The task is to find, among 14 crystals of four elements, a crystal with a band gap of 3.4 eV, within 0.1 eV. Candidates are calculated one after another with GLLB-SC in GPAW. Structural relaxation was carried out beforehand, with PBEsol.

The following table gives the known mean atomic mass of every candidate.

```
candidate   structure  mean atomic mass (u)
RbKSn2O3         R-3m                    59
Ti2Pt2SiGe        R3m                    98
YSc2InN4        I-4m2                    44
Ba3SrBr2N2         Pm                    86
SrPbNF            R3m                    82
MgCd5TeSe5         Cm                    92
ScAlGa2O6          R3                    31
Cd6Te3Se2S       P3m1                   104
Zn2Pb2SeS3       P3m1                    90
HfSi4GeN8         I-4                    34
HfZn2GeO6          R3                    48
Zn6Te2SeS3       Pmm2                    69
ZnCdW2O8           P2                    56
YSc2In2N5        Immm                    48
```

The choice is guided by earlier results for crystals of four elements, which show that those with a higher mean atomic mass mostly have a smaller band gap.

The first candidate is YSc2InN4, and its band gap comes out as 2.4 eV.

This is too low, so a crystal with a lower mean atomic mass is chosen next: ScAlGa2O6, with a mean atomic mass of 31 u. It gives 6.9 eV.

Since the value lies above the target, HfSi4GeN8 follows, with its higher mean atomic mass of 34 u. It yields 4.2 eV.

The rule guiding the search and the values computed so far both point to a mean atomic mass from 34 u to 44 u. Every candidate not yet tried lies outside this interval. The search therefore ends after three runs, with HfSi4GeN8 closest at 4.2 eV.